## Mo2TeSe2S (P3m1): biaxial strain in the (0001) plane required for a target volume per atom

For Mo2TeSe2S (P3m1), the aim is a volume per atom of 21.240 Å³, within 0.050 Å³, by adjusting the biaxial strain in the (0001) plane. Each run is calculated with rev-vdW-DF2 in Quantum ESPRESSO. Runs could be performed at 0, +1, +2 and +3 % and at no other settings.

Starting at 0 %, the result is 20.950 Å³.

The result is too low, and because stretching a crystal usually gives it more volume, the search moves to +2 %, where the value is 21.588 Å³.

A straight line through the last two runs reaches the target at about +0.9 %. The nearest available setting, +1 %, gives 21.261 Å³.

With this value inside the tolerance, no further runs are needed.